**The strain along [001] under uniaxial stress at which WSeS (Pm) attains a given volume per atom**

The task is to find the strain along [001] under uniaxial stress that brings the volume per atom of WSeS (Pm) to 19.312 Å³, within 0.020 Å³, with rev-vdW-DF2 calculations in VASP 6.6.1. No settings other than 0, +0.75, +1.5 and +2.25 % were accessible to the calculations.

Starting at +2.25 %, the result is 19.724 Å³. The value so far is too high. Since stretching a crystal usually gives it more volume, the next setting is +0.75 %, which gives 19.452 Å³. By a linear estimate from the last two runs, the target lies at about -0.02 %. The nearest setting, 0 %, yields 19.321 Å³. This is close enough to the target, and three runs suffice.